# Finding the pressure at which GaSb (zinc blende) reached a chosen density

The aim of this part was to find the pressure at which the density of GaSb (zinc blende) reached 5.78 g/cm³, within 0.02 g/cm³. To answer this, calculations were run with LDA in SIESTA. The only settings at which runs could be carried out were 0, 0.5, 1 and 2 GPa.

I started at 1 GPa, which gave 5.75 g/cm³.

At this point the value was too low. From physics, pressure raises the density. Following this, 2 GPa was run next and gave 5.84 g/cm³.

No setting met the tolerance. Neighbouring settings 1 GPa and 2 GPa gave results on either side of 5.78 g/cm³, yet both were too far from it. Of the two, 1 GPa came closest with 5.75 g/cm³. Interpolating linearly between them gave an estimate of about 1.33 GPa.